This search goes through 10 crystals that contain potassium to find one with a volume per atom of 24.6 Å³, within 0.7 Å³. Candidates are calculated one by one with PBE, using GPAW. The table below lists the mean atomic mass of each candidate, which is already known.

| candidate | mean atomic mass (u) |
|---|---|
| KCuWN2 (P-4m2) | 62.90 |
| K3NaHg8 (P3m1) | 145.42 |
| K2HgSnCl6 (P4/mmm) | 61.02 |
| KLaHfTiO6 (F-43m) | 50.04 |
| K2PdCl4 (P4/mmm) | 46.63 |
| K4I3Cl (Pm-3m) | 71.57 |
| Rb2KScH6 (Fm-3m) | 26.10 |
| RbKCu2F6 (Fm-3m) | 36.56 |
| KInS2 (R-3m) | 54.51 |
| KSnF3 (cubic perovskite) | 42.96 |

Among crystals that contain potassium, a higher mean atomic mass mostly goes with a larger volume per atom, as earlier results show. We use this to choose among the candidates.

The first candidate is K2HgSnCl6. Its volume per atom comes out as 32.3 Å³. The value exceeds the target, so a crystal with a lower mean atomic mass comes next. For RbKCu2F6, with 36.56 u, the result is 13.9 Å³. From the last two results, a straight line points to a mean atomic mass near 50.78 u. KLaHfTiO6 is nearest among those left, with 50.04 u, and gives 13.2 Å³. Here the rule of thumb fails. The result for KLaHfTiO6 moved away from the target, so the mean atomic mass is not the whole story. We keep searching. To raise the result, we choose a higher mean atomic mass. The candidate KInS2 (54.51 u) gives 24.5 Å³. This matches the target of 24.6 Å³ within the tolerance, so this crystal is the one we are looking for.